Screening crystals that contain arsenic for a given band gap

The aim is to find, among 13 crystals that contain arsenic, one with a band gap of 2.023 eV, within 0.080 eV. Candidates are calculated one after the other with SCAN in VASP. All calculations start from structures relaxed earlier with PBE.

For each candidate, the mean atomic mass is known in advance. The table lists it.

| candidate | structure | mean atomic mass (u) |
|---|---|---|
| Nb2BiAsS4 | P-3m1 | 74.74 |
| Ga4In3As7 | R3m | 81.99 |
| AlGa2As2P | Imm2 | 57.87 |
| AlInBiAs | Pmm2 | 106.43 |
| AlInBiAs | P3m1 | 106.43 |
| In4Sb3As | Cm | 112.44 |
| Al4SbAs3 | P-43m | 56.81 |
| Fe6SnAs | P-6m2 | 66.09 |
| AlInAsP | Pmm2 | 61.92 |
| Zn2As2O7 | C2/m | 35.69 |
| Al2Ga3Sb2As3 | I-4m2 | 73.14 |
| Al5GaIn6As2P10 | P1 | 56.38 |
| Cd2As2O7 | C2/m | 44.24 |

Among crystals that contain arsenic, a higher mean atomic mass has mostly gone with a smaller band gap in earlier results. The search uses this as a guide.

The calculation for AlGa2As2P comes first and yields 1.236 eV. Too low. A crystal with a lower mean atomic mass is chosen, Zn2As2O7 (35.69 u), and gives 2.176 eV. Linear estimate from the last two results: a mean atomic mass of about 39.30 u. The closest remaining candidate is Cd2As2O7, at 44.24 u. Result: 1.972 eV. The crystal meets the criterion, so no further candidate is needed. Total: three runs.